The task is to tune the biaxial strain in the (0001) plane for GaInAs2 (R3m) until its minimum optical phonon frequency is 62.7 cm⁻¹, give or take 0.9 cm⁻¹. Each run is a PBE calculation in CP2K. The setting is limited to a fixed set. It can take 0, +1.2, +2.4 and +3.6 %, and nothing in between.

The first run is at +1.2 %. It gives 56.9 cm⁻¹.

The value is too low. We do not yet know the direction, so we try +2.4 %. This gives 63.1 cm⁻¹. That is close enough to 62.7 cm⁻¹. We stop here.